For Ni3Sn4 (C2/m), the share of Ni replaced by Pd giving a lattice parameter b of 5.5857 Å within 0.0200 Å is located with MACE-MPA-0 calculations in MACE 0.3.16. Calculations can be carried out only at 0, 33.3, 66.7, 83.3 and 100 %.

The calculation at 83.3 % yields 5.5153 Å. Since the result is too low and one run does not show the direction, 100 % is tried next. The result is 5.5845 Å. This result lies within the tolerance of the target value, so no further runs were made.